### Finding the right thickness of a film with (100) faces for a chosen density of states near the Fermi level in MgIn3 (I4/mmm)

We look for the thickness of a film with (100) faces that gives MgIn3 (I4/mmm) a density of states near the Fermi level of 0.44 states/eV per atom, within 0.01 states/eV per atom. Each run is an r2SCAN calculation in the unnamed plane-wave code. Runs were possible at a fixed set of settings only. These were 4.6, 6.9, 9.2 and 11.5 Å.

At 4.6 Å, the calculation gives 0.61 states/eV per atom. A value that is too high at an end of the range leaves just one direction to go. So the search moves to 9.2 Å. This run gives 0.44 states/eV per atom. That meets the target of 0.44 states/eV per atom, so the search is over.